A crystal with a chosen Debye temperature among crystals of space group P4/mmm that contain fluorine

Which of 10 crystals of space group P4/mmm that contain fluorine has a Debye temperature of 452.37 K, within 7.00 K? The Debye temperature is calculated for one candidate at a time with r2SCAN in VASP 6.6.1. The table below gives the known mean atomic mass of every candidate.

```
candidate  mean atomic mass (u)
TiSF2                      29.5
SnSF2                      47.2
CuPbPF                     80.2
CaCdF4                     38.1
CuSnPF                     58.1
CuGePF                     46.5
ZrSF2                      40.3
CsGeI2F                    95.7
HfSF2                      62.1
CaPbF4                     53.9
```

Within crystals of space group P4/mmm that contain fluorine, earlier results link a higher mean atomic mass to a lower Debye temperature in most cases. This points the search to the next candidate.

Starting with CsGeI2F, we obtain a Debye temperature of 183.66 K. Too low. The next candidate should have a lower mean atomic mass, so we take CuGePF (46.5 u). Its result is 425.54 K. Based on a straight line through the last two values, the target lies at a mean atomic mass of approximately 41.0 u. The closest candidate not yet calculated is ZrSF2, at 40.3 u, and its result is 447.63 K. ZrSF2 reaches 447.63 K, which meets the target of 452.37 K. This took three runs in total.